**Band gap among crystals that contain gallium**

We have 14 crystals that contain gallium. We want one whose band gap is 0.55 eV, give or take 0.10 eV. Candidates are calculated one by one with PBE in VASP. The table shows the volume per atom for every candidate, taken from earlier calculations.

| candidate | structure | volume per atom (Å³) |
|---|---|---|
| LuGa3O6 | R3 | 10.9 |
| GaInSe3 | P6_3/mmc | 25.9 |
| Al4GaAs5 | R3m | 23.6 |
| Al3Ga2BP6 | P3m1 | 19.4 |
| Ta3Ga | Pm-3n | 17.5 |
| GaAgSeS | Cc | 23.8 |
| GaAl3As4 | Pm-3m | 18.9 |
| Sc6GaIn2N9 | P-31m | 11.7 |
| GaI3O9 | P6_3 | 15.5 |
| MgAlGaSe4 | R3m | 24.7 |
| Ga6P5N | C222 | 19.1 |
| AlGa4As4P | Cm | 23.1 |
| GaAuAsP | R3m | 22.6 |
| GaInBi2 | P-4m2 | 36.8 |

Earlier results for crystals that contain gallium show a pattern. Those with a larger volume per atom mostly have a smaller band gap. This guides our choice.

1. We begin with GaInSe3. It gives 0.00 eV.
2. The value falls short. We choose GaAuAsP next, since its volume per atom, 22.6 Å³, is smaller. It gives 0.00 eV.
3. A smaller volume per atom should bring the value up. So we try Ga6P5N, at 19.1 Å³. The result is 0.75 eV.
4. Drawing a straight line through the last two results suggests a volume per atom of about 20.0 Å³. Next is Al3Ga2BP6, which comes nearest with 19.4 Å³. It returns 0.61 eV.

That matches 0.55 eV. The search ends after four runs.